# Identification of a crystal with a prescribed formation energy among crystals of space group Cm that contain oxygen

Among 9 crystals of space group Cm that contain oxygen, the one with a formation energy of -3.249 eV/atom, within 0.070 eV/atom, is sought. The formation energy is calculated for one candidate at a time with RPBE in SIESTA.

The candidates are listed below together with their mean nearest-neighbour distance, taken from earlier calculations.

| candidate | mean nearest-neighbour distance (Å) |
|---|---|
| Mg2CdO3 | 2.0604 |
| MgZn3Cd2O6 | 2.0555 |
| Y2HfSiO7 | 1.8753 |
| Zn2CdO3 | 2.0562 |
| Hf2TiSnO8 | 2.0333 |
| MgZnO2 | 2.0186 |
| Mg3ZnCd2O6 | 2.0602 |
| Lu2HfSiO7 | 1.8690 |
| MgZnCdO3 | 2.0587 |

For crystals of space group Cm that contain oxygen, a larger mean nearest-neighbour distance has been found in earlier results to go mostly with a higher formation energy, and the selection was guided accordingly.

The search is started with MgZn3Cd2O6, which gives -1.445 eV/atom. Since the value is too high, the search moves to a smaller mean nearest-neighbour distance. For Lu2HfSiO7, with 1.8690 Å, -3.214 eV/atom is obtained. As this value lies within the tolerance of the target, the search among the crystals was concluded with this candidate.